Goal: find the share of O replaced by F that brings the lattice parameter c of Ba2ZrHfO6 (P4/mmm) to 8.426 Å, give or take 0.006 Å. Method: PBEsol, code: the unnamed code. The setup allows runs at 0, 4.17, 8.33 and 16.67 % and at nothing in between.

Our first setting is 4.17 %. It gives 8.380 Å. We are below the target and do not yet know which way to move. So the next run is at 16.67 %, which gives 8.461 Å. From the last two runs, a straight line predicts the target at roughly 11.3 %. The nearest setting on offer is 8.33 %. It yields 8.424 Å. That is within the tolerance, so the search ends here.